**Tuning the density of SrZn2Sb2 (P-3m1) through the share of Sb replaced by As**

The aim here is to find the share of Sb replaced by As at which SrZn2Sb2 (P-3m1) has a density of 5.373 g/cm³, to within 0.008 g/cm³, using PW91 in SIESTA 5.4.2. The calculations are limited to a fixed set of settings, namely 0, 16.7, 66.7, 83.3 and 100 %.

At 16.7 %, the starting point, the result is 5.455 g/cm³. Since the result is too high and the direction is not yet known, a second run at 66.7 % is needed. It yields 5.377 g/cm³. With the result inside the tolerance around the target of 5.373 g/cm³, the search is complete.